Using VASP with PBEsol, I determine at which biaxial strain in the (111) plane the mean nearest-neighbour distance of TbH2 (fluorite) is 2.2111 Å, to within 0.0020 Å. I can run the calculations only at the following settings: -2.25, -1.5, -0.75 and 0 %.

At 0 %, the first calculation yields 2.2429 Å.

The result so far is too high. Since stretching a crystal usually moves its atoms apart, I move to -1.5 %, which gives 2.2217 Å.

The linear estimate from the last two runs is about -2.25 %. The closest setting is -2.25 %. It gives 2.2116 Å.

The result lies within the tolerance. I end the search after three runs.